Among 16 crystals that contain tantalum, we look for one with a density of states near the Fermi level of 0.89 states/eV per atom, to within 0.04 states/eV per atom. Each candidate is calculated in turn, with LDA in GPAW. Before these calculations, the crystal structures were relaxed with a different method, PBEsol. Each candidate's mean atomic mass is known in advance, and the table lists it.

| candidate | structure | mean atomic mass (u) |
|---|---|---|
| TaNi3 | Pmmn | 89.3 |
| HfTaC2 | P4/mmm | 95.9 |
| TaRu2 | cubic Laves | 127.7 |
| HfTa2C3 | I4/mmm | 96.1 |
| TaSbSe5 | I4mm | 99.7 |
| Ta3Co3SiGe2 | P-6 | 99.2 |
| TaSi2C3 | P3m1 | 45.5 |
| ZrTa2C3 | I4/mmm | 81.5 |
| TaC | zinc blende | 96.5 |
| Ta2Co5Ir | Amm2 | 106.1 |
| Ti2Ta2NiIr5 | P4mm | 147.7 |
| TaSiAs | P4/nmm | 94.7 |
| TaWSi2Ge2 | Amm2 | 94.4 |
| ZrTa2 | I4/mmm | 151.0 |
| Li2TaNbSe6 | P4/m | 76.2 |
| TaNbO4 | Cmmm | 56.3 |

Earlier results for crystals that contain tantalum show that those with a higher mean atomic mass mostly have a higher density of states near the Fermi level. We use this to guide the choice. Starting with TaSi2C3, we get 0.42 states/eV per atom. Since the result is below the target, we pick ZrTa2C3, with a higher mean atomic mass of 81.5 u. Result: 0.30 states/eV per atom. Contrary to the tendency, the result for ZrTa2C3 moves away from the target. Other factors besides the mean atomic mass matter, and we go on. Since the result is below the target, we pick TaRu2, with a higher mean atomic mass of 127.7 u. Result: 1.17 states/eV per atom. A straight line through the last two results puts the target at a mean atomic mass of about 112.8 u. Of those left, Ta2Co5Ir comes nearest (106.1 u), and it gives 0.90 states/eV per atom. The result for Ta2Co5Ir is 0.90 states/eV per atom, which meets the target of 0.89 states/eV per atom, and we stop after four runs.